Picking a crystal from films with (010) faces by its ionisation energy

One of 14 films with (010) faces is wanted with an ionisation energy of 5.79 eV, within 0.05 eV. Candidates are calculated one at a time with PBE+D3(BJ), using VASP. Before these calculations, the crystal structures had been relaxed with a different method, PBE. The table below gathers the band gap of each candidate, taken from earlier calculations.

```
candidate	crystal structure	film	band gap (eV)
Si2GeSn3(010)	Imm2	8.6 Å, H-capped	0.2
Ga3Sb2As(010)	Imm2	12.9 Å	0.3
Si2Ge2SnC(010)	Cm	7.4 Å	0.3
Al4InAs2P3(010)	Cm	4.0 Å	2.0
Ga3SbAs2(010)	Imm2	12.5 Å	0.5
AlAgSeS(010)	Cc	12.5 Å	1.7
Al2InAsP2(010)	–	12 Å, As at the surface	1.0
BiSeI(010)	Pnma	6.3 Å	1.5
AlGa2SbAs2(010)	Imm2	18.8 Å	0.6
Al2InP3(010)	–	12 Å, P at the surface	1.1
AlGa2Sb2As(010)	Imm2	4.3 Å	1.1
Al2GaInP4(010)	Cm	9.9 Å	1.1
Zn3TeSeS(010)	Cm	6.1 Å	2.0
Ge2N2O(010)	Cmc2_1	5.8 Å	1.4
```

The choice is guided by a trend seen in earlier results for films with (010) faces: those with a larger band gap mostly have a higher ionisation energy as well.

For Ga3SbAs2(010), the first crystal tried, the result is 4.57 eV.

The result falls short, which calls for a crystal with a larger band gap. The choice falls on AlAgSeS(010), at 1.7 eV, and the calculation gives 5.78 eV.

This result is close enough to the target of 5.79 eV, which makes this crystal the one sought.